## Determination of the biaxial strain in the (001) plane giving a set volume per atom for AlGa2P3 (I-4m2)

For AlGa2P3 (I-4m2), which biaxial strain in the (001) plane gives a volume per atom of 20.82 Å³ within 0.03 Å³? Calculations with PBE in GPAW decide. Only the settings -1.5, -0.75, 0, +0.75 and +1.5 % are available for calculation.

At +1.5 %, the first run gives 21.51 Å³.

Result so far: too high. Known relation: stretching a crystal usually gives it more volume. Next setting accordingly: +0.75 %. Value: 21.34 Å³.

By a straight line through the last two points, the target lies at about -1.54 %. Next run at -1.5 %, the nearest possible setting, gives 20.83 Å³.

The result lies within the tolerance around the target 20.82 Å³. The search stops after three runs.